The question here is which strain along [0001] under uniaxial stress gives GaInP2 (P3m1) a minimum direct gap of 0.63 eV, to within 0.01 eV. Calculations with PBE, run in GPAW 26.7.0, are used to answer it. The geometries come from a prior relaxation with PBEsol, a method other than the one used for the properties. We can perform runs at -1, 0, +1 and +2 %, but at no other settings.

The first run, at +1 %, gives 0.69 eV. A second run at +2 % is needed, as the value is too high and one point alone cannot show which way to go. It yields 0.63 eV. That is within the tolerance, and no further run is needed.